The question is at which thickness of a film with (100) faces the work function of HfW (Cmmm) comes to 3.68 eV, within 0.01 eV. It is settled by r2SCAN calculations run in VASP. These calculations use structures previously relaxed with PBE. We can run at 6.7, 8.3, 10 and 11.7 Å, nothing in between.

The first run, at 11.7 Å, gives 3.75 eV. Result too high at the extreme setting used first. Only one side is left to try, starting with 10 Å: 3.68 eV. The search ends with this run, as the result lies within the tolerance.